# A worked example: biaxial strain in the (0001) plane and the volume per atom of Si3Ge5 (P3m1)

Here we search for one setting. What biaxial strain in the (0001) plane brings the volume per atom of Si3Ge5 (P3m1) to 21.78 Å³? We accept any result within 0.03 Å³. The runs use LAMMPS with Tersoff. We can only run the calculation at a fixed set of settings. These are 0, +0.5, +1 and +1.5 %.

We start at 0 %. The result is 21.60 Å³. So far the value is too low. Since stretching a crystal usually gives it more volume, the search moves to +0.5 %. That run gives 21.77 Å³. That meets the tolerance. No further runs are needed.